**GaN (wurtzite): setting the minimum direct gap by changing the biaxial strain in the (0001) plane**

For GaN (wurtzite), the biaxial strain in the (0001) plane is changed until the minimum direct gap is 1.882 eV, within 0.004 eV. All runs are done with WC in Elk. All structures come from an earlier relaxation with PBEsol. Only the values -0.5, 0, +0.5 and +1 % can be sampled in the calculations.

The starting point is 0 %. It gives 1.873 eV. Too low so far. To find the direction, a second run is made at +0.5 %, giving 1.846 eV.

The last step went the wrong way. The next run is at -0.5 %, on the other side, and gives 1.895 eV. The search stops here with no result within the tolerance. The neighbouring settings -0.5 % and 0 % bracket the target of 1.882 eV. The closer one is 0 %, at 1.873 eV. A linear estimate between them puts the target at about -0.20 %.